The question is at which biaxial strain in its plane the work function of HfTaTe4 (single layer) reaches 4.52 eV, within 0.01 eV. Calculations with PBEsol in VASP answer it. These calculations start from structures relaxed with PBE. Each run must use one of the settings 0, +1, +2 and +3 %.

Run one is at +3 %. It gives 4.61 eV. The opening run used the extreme setting at one end. Its value lay above the target. The remaining candidates all lie on one side of it. Of these, +2 % comes next. It yields 4.58 eV. A straight line through the two latest points reaches the target at roughly 0.0 %. The setting 0 % comes closest. The run there gives 4.52 eV. The run at 0 % gives 4.52 eV. This is close enough to 4.52 eV. In total, three runs were needed.

Every run is listed in the table that follows. The rows keep the order in which the runs were made.

| strain (%) | work function (eV) |
|---|---|
| 3 | 4.61 |
| 2 | 4.58 |
| 0 | 4.52 |